Finding the share of Cs replaced by K that gives CsAgF3 (I4/mcm) a wanted density

At which share of Cs replaced by K does the density of CsAgF3 (I4/mcm) reach 5.007 g/cm³, within 0.080 g/cm³? This is answered with PBEsol calculations in VASP 6.6.1. The available settings are 0, 25, 50, 75 and 100 %. Runs at other values are not possible.

Run 1 is at 100 %. It gives 4.248 g/cm³.

Next run: 75 %, which gives 4.664 g/cm³. It was chosen because the first run used a setting at one end of the range and gave too low a value, so all remaining candidates lie on one side.

A linear estimate through the two latest runs points to about 54 %. Taking the nearest setting, 50 %, we obtain 5.035 g/cm³.

The result falls within the tolerance. No further runs are needed.

The runs made so far are gathered in the following table, in order.

```
share replaced (%)	density (g/cm³)
100	4.248
75	4.664
50	5.035
```